### Dependence of the minimum direct gap of AlP (zinc blende) on the biaxial strain in the (001) plane

The aim is to find the biaxial strain in the (001) plane at which the minimum direct gap of AlP (zinc blende) reaches 2.83 eV, within 0.02 eV. Calculations with PBE in Quantum ESPRESSO 7.5 are used to answer this. Calculations are available only at the settings 0, +0.75, +1.5 and +2.25 %.

A first calculation at 0 % gives a value of 3.06 eV.
First run: extreme setting, value too high. Only the settings on one side remain, so +0.75 % comes next. Result: 2.95 eV.
A straight line through the last two runs reaches the target at about +1.57 %. The nearest available setting is +1.5 %, which gives 2.84 eV.
The result falls within the tolerance, which ends the search after three runs.